### Finding the strain along [001] under uniaxial stress that gives NbAl3 (I4/mmm) a target volume per atom

For NbAl3 (I4/mmm), I need the strain along [001] under uniaxial stress that brings the volume per atom to 15.712 Å³, within 0.030 Å³. The runs use PBEsol in VASP. I can only run the calculation at 0, +1.2, +2.4 and +3.6 %.

The first run, at 0 %, gives 15.652 Å³. I need to correct a value that is too low. Given that stretching a crystal usually gives it more volume, the setting to try is +2.4 %. It yields 15.932 Å³. The results at 0 % and +2.4 % bracket the target. At +1.2 %, between them, I get 15.790 Å³. No setting meets the tolerance. The target lies between the results of 0 % and +1.2 %, but neither is close enough. The closer one is 0 %, with 15.652 Å³. A straight line between the two results reaches 15.712 Å³ at about +0.5 %.